Calculations with PBEsol in the unnamed code were used to find the pressure that brings the maximum atomic spin moment of MnPtSn (half-Heusler) to 3.48 μB within 0.01 μB. The computed settings are restricted to 0, 3, 6 and 12 GPa.

A first run was made at 0 GPa. It gives 3.59 μB. A value that is too high at the very end of the range leaves only the settings on one side to be tried, and the search accordingly moved to 3 GPa, where the result was 3.50 μB. The target has not yet been reached in this direction. A run further on, at 12 GPa, gives 3.32 μB. The target lies between the results at 3 GPa and 12 GPa, so the next run was made at 6 GPa, which gives 3.43 μB. Between the adjacent settings 3 GPa and 6 GPa the result passes the target of 3.48 μB, but at neither setting is it within the tolerance. The best available setting is 3 GPa (3.50 μB). Interpolating linearly gives approximately 3.9 GPa.